### Candidate search for a specified electron affinity among films that contain aluminium

Calculations with PBEsol in Quantum ESPRESSO were run on one candidate at a time to find which of 13 films that contain aluminium had an electron affinity of 4.337 eV, within 0.030 eV.

The following values of band gap, one per candidate, came from earlier calculations.

```
candidate,crystal structure,film,band gap (eV)
AlIn3P4(11-20),P3m1,4.1 Å,2.00
Al5SbAs2P2(010),Imm2,8.1 Å,0.55
Al2GaInN4(11-20),P3m1,8.1 Å,1.30
AlGa2As2P(010),Imm2,7.9 Å,0.97
Al2GaInP4(010),Cm,9.8 Å,0.95
Al2BSbAs2(100),Imm2,3.9 Å,1.54
AlInAsP(11-20),R3m,10.2 Å,0.85
ScAlCu2O4(010),C2/m,7.6 Å,1.93
Al2AsP(11-20),R3m,11.8 Å,0.99
AlGa2P3(100),Imm2,7.7 Å,1.18
Al2Ga2P3Cl3(100),C2,10.2 Å,1.29
Al3GaInAs5(100),Imm2,8.1 Å,0.87
AlGaInSb3(010),Imm2,4.4 Å,0.83
```

In earlier results for films that contain aluminium, a smaller electron affinity was mostly found where the band gap was larger. This trend guided the search.

The first calculation, for AlIn3P4(11-20), gave 3.707 eV. The value was too low. The search moved to a smaller band gap with Al2GaInN4(11-20) (1.30 eV), which gave 4.164 eV. A straight line through the last two results put the target at a band gap of about 1.04 eV. Of the remaining candidates, Al2AsP(11-20) came nearest, with 0.99 eV, and it gave 4.525 eV. A straight line through the last two results gave about 1.15 eV for the band gap at the target. The candidate left closest to this was AlGa2P3(100), at 1.18 eV, and it gave 4.323 eV. This crystal was within the tolerance of the target, and the search ended after four runs.